Matching a target band gap within a set of crystals that contain yttrium

We search 11 crystals that contain yttrium for a band gap of 0.77 eV, within 0.10 eV, and calculate the band gap for one candidate at a time with PBEsol in VASP.

From earlier calculations, I already know the mean nearest-neighbour distance of every candidate:

| candidate | mean nearest-neighbour distance (Å) |
|---|---|
| YSc2InN4 (P4mm) | 2.23 |
| YMgScOs (F-43m) | 2.95 |
| YAl6GaN8 (Pm) | 1.91 |
| YF3 (ReO3 type) | 2.17 |
| Y2ScInN4 (R3m) | 2.33 |
| YScAl2N4 (P2/m) | 2.14 |
| YIn4N5 (R-3m) | 2.34 |
| LuY3Mg2 (C2) | 3.34 |
| YScN2 (P4/mmm) | 2.34 |
| YAl3PN3 (Cm) | 1.98 |
| Y2Al3Cd3 (P-6m2) | 2.86 |

The choice follows a trend from earlier results. In crystals that contain yttrium, the band gap is mostly smaller when the mean nearest-neighbour distance is larger.

We start with YScN2, whose band gap comes out at 0.00 eV.

This is below the target, so we pick a crystal with a smaller mean nearest-neighbour distance next: YF3, with a mean nearest-neighbour distance of 2.17 Å. It gives 7.32 eV.

From a linear estimate based on the last two results, we expect the target near a mean nearest-neighbour distance of 2.32 Å. The nearest remaining candidate is Y2ScInN4, at 2.33 Å, which yields 0.77 eV.

The search stops here, after three runs, because this crystal meets the target closely enough.